# Matching a required Debye temperature among crystals of four elements

Which of 10 crystals of four elements reaches a Debye temperature of 230 K, within 20 K? Candidates are calculated one after another with PET-OMat-S in UPET. For each candidate, the volume per atom is available from earlier calculations. The values are as follows.

| candidate | volume per atom (Å³) |
|---|---|
| TiW2CN2 (P-6m2) | 10.26 |
| FeCoSiGe (P4mm) | 11.54 |
| In4SbPN2 (Cm) | 22.85 |
| K2Na2PCl (Pmn2_1) | 29.68 |
| Al3GaB2P6 (P31m) | 17.52 |
| ZrTiNb2Si8 (C222) | 15.06 |
| Li3Fe3PtO8 (R-3m) | 10.33 |
| SrZnPdGe2 (I-4m2) | 20.35 |
| NiAgAsI (R3m) | 22.35 |
| TiWSnTe6 (Cm) | 29.15 |

The choice is guided by earlier results for crystals of four elements: where the volume per atom is larger, the Debye temperature is mostly lower.

The search starts with TiWSnTe6: Debye temperature is 133 K.

The result is below target. Next is In4SbPN2, with a smaller volume per atom of 22.85 Å³, giving 235 K.

With this result inside the tolerance, this crystal is the answer. The search ends.